For ZrHfCN (R3m), we search for the biaxial strain in the (0001) plane at which the volume per atom equals 11.68 Å³ within 0.02 Å³. All runs use PBEsol in VASP. Only -2.25, -1.5, -0.75 and 0 % are available as settings for the runs.

We begin with 0 %. The result is 12.04 Å³. The current result is too high. We use the fact that stretching a crystal usually gives it more volume and choose −0.75 % as the next setting. This run gives 11.92 Å³.

A straight line through the last two runs reaches the target at about −2.25 %. The nearest available setting, −2.25 %, gives 11.67 Å³. This matches the target 11.68 Å³ within the tolerance, so no further run is needed. The search uses three runs.

Below, the runs appear in the order in which we perform them.

| strain (%) | volume per atom (Å³) |
|---|---|
| 0 | 12.04 |
| −0.75 | 11.92 |
| −2.25 | 11.67 |